Calculations with RPBE in ABINIT are used to determine the strain along [001] under uniaxial stress at which the transverse strain of TiPtSi (half-Heusler) equals -0.19 %, within 0.04 %. Calculations can be carried out at the following settings only: -1, -0.5, +0.5 and +1 %.

A first run is made at +1 %, and a value of -0.37 % is obtained. It is known that a crystal that is stretched in one direction usually shrinks across it. With the current value too low, the setting is therefore moved to +0.5 %, and -0.19 % is obtained. This value is accepted, as it lies within the tolerance of the target.